Using UPET and PET-OMAD-S, a series of runs was performed on AlIn3Cu4O8 (P2/m) to locate the strain along [001] under uniaxial stress at which its uniaxial stress equals -2.39 GPa within 0.20 GPa. Calculations are available only at -1, -0.5, +0.5 and +1 %.

Starting at +0.5 %, the calculation returns 1.21 GPa.

So far the value is too high. It is known that more stretching needs more tensile stress. The search therefore continues with -1 %, and the result is -2.28 GPa. This result is close enough to the target, within the stated tolerance, and the search ends at this point.